Task: find the strain along [001] under uniaxial stress at which BeS (zinc blende) has a mean nearest-neighbour distance of 2.0919 Å (tolerance 0.0004 Å). Method: PBEsol, in VASP 6.6.1. Restriction: the setting is limited to -1.5, -0.75, 0, +0.75 and +1.5 %.

Starting at 0 %: 2.0963 Å. It is known that stretching a crystal usually moves its atoms apart. With the value too high, the search moves to −0.75 %, which gives 2.0941 Å. A straight line through the last two runs reaches the target at about −1.50 %. The nearest available setting is −1.5 %, which gives 2.0921 Å. The target is 2.0919 Å, and this result is within the tolerance. Total: three runs.